# Adjusting strain along [001] under uniaxial stress to reach a set band gap in GaAlAs2 (P-4m2)

Runs with HSE06@PBE in GPAW were made to find the strain along [001] under uniaxial stress at which GaAlAs2 (P-4m2) had a band gap of 1.689 eV, within 0.008 eV. The geometries had been relaxed with a different method, PBEsol, prior to these calculations. Runs were possible only at the following settings: -3.6, -2.4, -1.2 and 0 %.

At -1.2 %, the first run gave 1.737 eV.

As the value exceeded the target and one run could not show the direction, a second run was made at -2.4 %. It returned 1.685 eV. With the result within the tolerance around the target of 1.689 eV, the search was complete after two runs.